**Target Debye temperature for Ga2O3 (R-3c): search over pressure**

At which pressure does the Debye temperature of Ga2O3 (R-3c) reach 636.5 K, within 2.0 K? Calculations with PBEsol in VASP answer this. Only the settings 0, 3, 6 and 12 GPa are available for runs.

At 6 GPa, the first calculation gives 620.6 K. The result lies below the target, and a single run gives no direction. The run at 0 GPa gives 600.8 K. Drawing a straight line through the last two runs puts the target at about 10.8 GPa. The run at 12 GPa, nearest to it, gives 636.4 K. The result lies within the tolerance of the target, and the search stops after three runs.

The following table gives every run in order of execution.

| pressure (GPa) | elastic Debye temperature (K) |
|---|---|
| 6 | 620.6 |
| 0 | 600.8 |
| 12 | 636.4 |